Finding the biaxial strain in the (110) plane that gives Si2Sn (I-4m2) a chosen maximum zone-centre phonon frequency without LO shift

The target is a maximum zone-centre phonon frequency without LO shift of 431 cm⁻¹ for Si2Sn (I-4m2), within 1 cm⁻¹, and the variable to adjust is the biaxial strain in the (110) plane. Each run was a calculation with GFN1-xTB in tblite 0.8.0. The calculations were limited to the settings -1.6, -0.8, 0, +0.8 and +1.6 %. Any answer therefore refers to one of these values rather than to a point in between.

The first run, at 0 %, gives 442 cm⁻¹. Since this is too high and a single run gives no direction, a second run followed at +1.6 %, giving 431 cm⁻¹. As this falls within the tolerance, no further runs were needed.